Here the pressure is varied until the change in volume per atom of AlGa2InO6 (Cm) lies within 0.40 % of -9.58 %. Every run uses PBE and the program VASP. Only the settings 3, 6, 9 and 12 GPa can be computed. Intermediate values are not available.

At 12 GPa the calculation gives -11.14 %. With the first run made at a limit of the range and its value too low, settings on only one side are left for consideration. 9 GPa is selected next. The result is -9.65 %. We are within the tolerance, so the search is complete.